Our task concerns Rb6Br5Cl (C2/m). We look for the biaxial strain in the (100) plane at which its volume per atom is 34.63 Å³, within 0.05 Å³. The calculations use r2SCAN and run in VASP. Only the following settings can be chosen for a run: -1, -0.5, 0, +0.5 and +1 %.

We begin at 0 %. The first run gives 34.42 Å³. The current value is too low. Here the physics helps, since stretching a crystal usually gives it more volume. The next setting is therefore +1 %. It gives 34.89 Å³. A straight line through the two latest points crosses the target at roughly +0.45 %. So we go to +0.5 %, the nearest setting. This gives 34.65 Å³. This value lies within the tolerance. The search ends after three runs.